Screening of crystals that contain tungsten for a prescribed mean nearest-neighbour distance

Among 11 crystals that contain tungsten, one with a mean nearest-neighbour distance of 2.4804 Å within 0.0300 Å is searched for. Each candidate is calculated in turn with PBEsol using VASP.

Each candidate is listed below together with its known mean atomic mass.

```
candidate          mean atomic mass (u)
Ti3W2MoSi3 (I4mm)                    77
Ti3Al6Ni2W (P2/m)                    51
Ag2WGeSe6 (R3)                       95
WMo (R3)                            140
Ir2RuWO8 (Cmm2)                      66
WMo (P2_1/m)                        140
TaW7 (C2/m)                         183
CaMgW2O8 (I-4)                       47
WSiO4 (F-43m)                        46
TaWMo3 (Cm)                         131
WMoB4 (P6_3mc)                       54
```

The choice is guided by a trend seen in earlier results for crystals that contain tungsten: the mean atomic mass and the mean nearest-neighbour distance mostly rise together.

1. The first candidate is WMoB4, with a mean nearest-neighbour distance of 1.9321 Å.
2. The result is too low. WMo (R3), whose mean atomic mass is higher at 140 u, follows and gives 2.5827 Å.
3. A straight line through the last two points meets the target at a mean atomic mass of about 126 u. The nearest remaining crystal is TaWMo3 (131 u), which gives 2.7108 Å.
4. The value for TaWMo3 departs from the target despite the rule of thumb, indicating that the mean atomic mass is not decisive by itself. The search proceeds. Since the value is too high, Ag2WGeSe6 is calculated next for its lower mean atomic mass of 95 u. The result is 2.4843 Å.

This crystal is therefore the one that was sought, and the search ends.